Which pressure gives SnC (P6_3mc) a band gap of 1.380 eV, within 0.030 eV? We find out by calculation with PBE+D3(BJ) in GPAW. These calculations use structures that were relaxed with PBEsol. Only the settings 0, 4, 8, 12 and 16 GPa are open to us.

We begin at 0 GPa. The result is 1.036 eV. The first run used an extreme setting. Its value is too low. Only settings on one side remain. The next run uses 8 GPa. It gives 1.364 eV. This falls within the tolerance. No further runs are needed.